We vary the pressure for In4SbAsP2 (P-4m2). The goal is a lattice parameter a of 4.2125 Å, within 0.0080 Å. The calculations use PBE+D4 in CP2K 2026.2. The calculations can be done only at 0, 2, 4, 6 and 8 GPa.

The first run is at 0 GPa. It gives 4.3345 Å. The result so far is too high. We know that pressure usually shortens the lattice parameters. So the next run uses 4 GPa. It gives 4.2472 Å.

The last two runs give a linear estimate of about 5.6 GPa. The nearest available setting is 6 GPa. There we get 4.2120 Å. The value lies within the tolerance. We stop after three runs.